Locating a target bulk modulus among crystals of space group P6_3/mmc

Suppose we need a crystal with a bulk modulus of 226.2 GPa, within 7.0 GPa, from a set of 12 crystals of space group P6_3/mmc. Calculations with MACE-MPA-0 in MACE 0.3.16 are done for one candidate after another.

The table below lists the volume per atom of each candidate, taken from earlier calculations.

<table>
<tr><th>candidate</th><th>volume per atom (Å³)</th></tr>
<tr><td>InPb2N</td><td>24.4</td></tr>
<tr><td>Ti2In</td><td>18.5</td></tr>
<tr><td>Mn2W</td><td>12.5</td></tr>
<tr><td>LaAs</td><td>35.4</td></tr>
<tr><td>Zn2AlInO5</td><td>11.9</td></tr>
<tr><td>MgCu2Si</td><td>14.4</td></tr>
<tr><td>LaZnRu2</td><td>18.5</td></tr>
<tr><td>YGaO3</td><td>12.8</td></tr>
<tr><td>In2Cd2O5</td><td>15.3</td></tr>
<tr><td>Ti2InGe</td><td>19.2</td></tr>
<tr><td>Ta2Al3C4</td><td>11.3</td></tr>
<tr><td>PaPt3</td><td>18.2</td></tr>
</table>

Earlier results for crystals of space group P6_3/mmc show that those with a larger volume per atom mostly have a lower bulk modulus. This guides the choice of the next candidate.

1. For Ta2Al3C4, the first candidate, the result is 236.1 GPa.
2. The value lies above the target, so the next candidate should have a larger volume per atom. We choose Mn2W (12.5 Å³) and obtain 227.1 GPa.

This is the crystal we wanted, and the search ended after two runs.